## Locating the biaxial strain in the (111) plane that yields the required static permittivity in CdF2 (fluorite)

Runs with PBE in VASP 6.6.1 are used to determine the biaxial strain in the (111) plane at which CdF2 (fluorite) has a static permittivity of 9.75, within 0.08. Runs can be carried out at 0, +0.8, +1.6 and +2.4 %, and nowhere in between.

The first run, at +2.4 %, gives 9.98. A value above the target from the first run, taken at an end of the range, leaves only one direction open. Next in that direction is +0.8 %, with a result of 9.26.

A linear estimate from the last two runs puts the target at roughly +1.89 %. The closest setting available is +1.6 %, and it gives 9.57. No setting meets the tolerance. The target of 9.75 lies between the results for the neighbouring settings +1.6 % and +2.4 %, but neither is close enough. The nearer is +1.6 %, with 9.57, and a straight line between the two results reaches the target at about +1.95 %.